We want the strain along [0001] under uniaxial stress at which W5Mo2N7 (P-6m2) has a transverse strain of 0.32 %, within 0.06 %. To find it, runs are made with r2SCAN in VASP. Only the settings -2, -1, +1 and +2 % are available for calculation.

The first run, at +1 %, gives −0.31 %.

So far the result is too low. Given that a crystal that is stretched in one direction usually shrinks across it, the setting on the side indicated is −1 %, and it yields 0.31 %.

The result falls within the tolerance, so no further runs are needed. In all, two runs were made.